At which pressure does the maximum zone-centre phonon frequency without LO shift of CaTiO3 (cubic perovskite) reach 598.8 cm⁻¹, within 2.0 cm⁻¹? This section answers the question with PBEsol calculations in VASP. Calculations are available only at 0, 1.5, 3 and 6 GPa.

At 0 GPa, the starting point, the value is 588.6 cm⁻¹.

A value that is too low at the extreme setting of the range leaves only one direction open. The search continued with 1.5 GPa and obtained 599.3 cm⁻¹. This lies within the tolerance, and the search ends after two runs.